For BAs (zinc blende), we searched for the biaxial strain in the (001) plane yielding a density of 5.305 g/cm³ within 0.020 g/cm³, with each run calculated at the r2SCAN level in GPAW. Runs can be carried out only at -2.4, -1.2, 0, +1.2 and +2.4 %, with no intermediate settings.

We began at 0 %, which yields 5.198 g/cm³.

It is known that stretching a crystal usually lowers its density. As the value reached so far is too low, the search moves to the side this points to, where -1.2 % gives 5.295 g/cm³.

This value is within the tolerance, so the search ends after two runs.